The question is at which thickness of a film with (100) faces the band gap of Cs2SnCl6 (Fm-3m) reaches 2.37 eV, within 0.01 eV. Calculations with LDA in PySCF 2.15.1 answer it. Before these calculations, all structures were relaxed with PBE. Calculations can be performed at 3.8, 7.6, 11.4 and 15.2 Å and at no other setting.

A first run at 3.8 Å gives 2.76 eV.

Run 1 used the outermost setting. The value was above the target. Settings past this end do not exist. The search therefore continues inward with 11.4 Å. This run gives 2.39 eV.

The last change helped but fell short. The next setting, 15.2 Å, lies further in the same direction. It gives 2.37 eV.

The tolerance is met. The search concludes with three runs in total.